For Sr2ZrSnO6 (I4/m), the volume per atom should come to 13.441 Å³, within 0.020 Å³. Calculations with PBEsol in SIESTA determine the biaxial strain in the (100) plane needed. Calculations are available only at the following settings: -2.4, -1.6, -0.8 and 0 %.

We start at 0 % and obtain 13.576 Å³.
So far the result is too high. It is known that stretching a crystal usually gives it more volume. The search therefore continues with -1.6 % and obtains 13.316 Å³.
From the last two runs, a linear estimate gives about -0.83 %. The closest available setting, -0.8 %, yields 13.445 Å³.
That falls within the tolerance, which ends the search. It took three runs in total.